The question addressed by these PBE+D3(BJ) calculations in VASP is at which strain along [001] under uniaxial stress the uniaxial stress of MgF2 (rutile) equals −1.6 GPa, within a tolerance of 0.3 GPa. Only the settings -2, -1, +1 and +2 % were available for the runs.

We start at +2 %, where the calculation yields 3.1 GPa. At this point the result is too high. It is known that more stretching needs more tensile stress. This points the search toward +1 %, where the value is 1.6 GPa.

From the last two runs, a linear estimate puts the target at about −1.1 %. The closest setting available is −1 %, and there the result is −1.7 GPa. This meets the target of −1.6 GPa within the tolerance, so the search stops after three runs.